We want to know at what strain along [001] under uniaxial stress the minimum direct gap of LaTiAlSnO6 (F-43m) comes to 1.818 eV, give or take 0.020 eV. To find out, we run PBE in Quantum ESPRESSO. Structure relaxation was done beforehand, using PBEsol. The available settings are -3.6, -2.4, -1.2 and 0 %. Nothing in between can be computed.

Starting at 0 %, we obtain 2.147 eV. The first run used the setting at one end of the range, and its result was already too high. That leaves only the settings on one side, so the next run uses −1.2 %, which gives 2.036 eV. Drawing a straight line through the last two results, the target lies near −3.6 %. The nearest available setting, −3.6 %, gives 1.829 eV. The result lies within the tolerance, which completes the search.